Which of 9 crystals of space group P-3m1 has a minimum direct gap of 2.092 eV, within 0.100 eV? The minimum direct gap is calculated with PBEsol in Quantum ESPRESSO, one candidate at a time. The candidates and their known mean atomic mass are as follows:

\begin{tabular}{lr}
\hline
candidate & mean atomic mass (u) \\
\hline
KAu3Se2 & 131.32 \\
LaIn2BiO6 & 67.35 \\
Y2O3 & 45.16 \\
Mg3P2 & 26.97 \\
ScIn2Cu3O6 & 46.77 \\
Rb2CuSbBr6 & 83.57 \\
SrMg2Bi2 & 110.84 \\
K2Al2Sb2O7 & 37.51 \\
Cs3As2Cl9 & 61.97 \\
\hline
\end{tabular}

In earlier results for crystals of space group P-3m1, mean atomic mass and minimum direct gap mostly move in opposite directions, a higher mean atomic mass coming with lower values of minimum direct gap. The next candidate is chosen accordingly.

The first result, for SrMg2Bi2, is 0.487 eV. That is too low, so a crystal with a lower mean atomic mass comes next: LaIn2BiO6, with 67.35 u. It gives 2.404 eV. The last two results, joined by a straight line, suggest a mean atomic mass of about 74.43 u. Among the rest, Rb2CuSbBr6 (83.57 u) is nearest. It gives 1.487 eV. No untried candidate has a mean atomic mass between 67.35 u and 83.57 u, the range indicated by the results and the search rule. The search therefore ends without a hit. Of the crystals tried, LaIn2BiO6 came closest, at 2.404 eV.